The aim here is to find the pressure at which the change in volume per atom of GaN (wurtzite) reaches -2.721 % within 0.100 %, using Tersoff calculations in LAMMPS. Runs are available at 1.5, 3, 4.5 and 6 GPa and at no other settings, which means the setting in question can only be one of these.

Starting at 4.5 GPa, the calculation gives -2.041 %.

Being too high, this value calls for a second run to settle the direction, made at 6 GPa and giving -2.675 %.

This satisfies the tolerance, and the search is complete.